For BaS (rock salt), the pressure is varied until the calculated volume per atom equals 31.3 Å³ within 0.2 Å³. All runs use MACE-MPA-0 in MACE 0.3.16. Calculations are available only at the settings 0, 2, 4 and 6 GPa.

Starting at 0 GPa, the calculation produces 33.8 Å³.
At this stage the value was too high. It is known that pressure lowers the volume per atom. The search therefore turned to 2 GPa, and the result was 32.4 Å³.
The last two results, joined by a straight line, point to about 3.6 GPa. Since the nearest available setting is 4 GPa, the next run is made there. It gives 31.2 Å³.
The result falls within the tolerance, which ends the search after three runs.

The following table summarizes every run in the order in which it was performed.

| pressure (GPa) | volume per atom (Å³) |
|---|---|
| 0 | 33.8 |
| 2 | 32.4 |
| 4 | 31.2 |